Here 12 crystals of three elements are searched for a transverse speed of sound of 1.2 km/s, within 0.1 km/s, with one candidate at a time calculated by GFN1-xTB in tblite 0.8.0.

Each candidate's mean atomic mass is known beforehand and appears in the table below.

```
candidate,mean atomic mass (u)
NbSi3C4 (P-4m2),28.15
In3AsP2 (P3m1),80.22
Si5PbN8 (Pm),32.83
Si4SnC5 (Cm),29.11
SiGe4Sn5 (Cm),91.22
B4AsN3 (P-43m),20.02
Cu2HgBr4 (I-42m),92.47
Si5SnC2 (Amm2),35.39
ScIn5N6 (P31m),58.59
Al5InP6 (Pmm2),36.30
Al5As2P3 (Cm),37.77
Ga3In2As5 (Imm2),81.34
```

The choice is guided by earlier results for crystals of three elements: in these, a higher mean atomic mass mostly comes with a lower transverse speed of sound. The search starts with Si5SnC2, which gives 3.3 km/s. Next, because the value is too high, comes In3AsP2, whose mean atomic mass of 80.22 u is higher. Its result is 2.1 km/s. That is too high, so a crystal with a higher mean atomic mass comes next: Cu2HgBr4, whose mean atomic mass is 92.47 u. It gives 1.2 km/s. Since this is within the tolerance of the target value, this crystal is the one that was looked for, found after three runs.